Among 10 crystals of four elements, the one with a band gap of 2.677 eV, within 0.200 eV, is sought. The band gap is calculated for one candidate at a time, with r2SCAN in VASP. For the structures, an earlier relaxation with PBEsol was used.

The table below gives the known mean atomic mass of every candidate.

```
candidate	structure	mean atomic mass (u)
Ni4CuAgSn2	R3m	80
Al2Cd4AgIr	R3m	100
TaNb3Bi2As2	Pmm2	128
TiMnCo4Si2	P4/nmm	49
CrFeCoGe	F-43m	60
Zr2HfTiO8	I-4	45
TaNbH2O6	R3	37
LaScHf2O7	C2	59
LaSc2FeO6	R3	38
TiPbSO2	Pmm2	64
```

It has been found for crystals of four elements that, where the mean atomic mass is higher, the band gap is mostly smaller. This guides the search.

First, TiPbSO2 is calculated. The result is 0.924 eV. The result is too low. A lower mean atomic mass is therefore sought. TaNbH2O6 is chosen (37 u), and it gives 2.638 eV. This is the crystal that was looked for, and the search ends.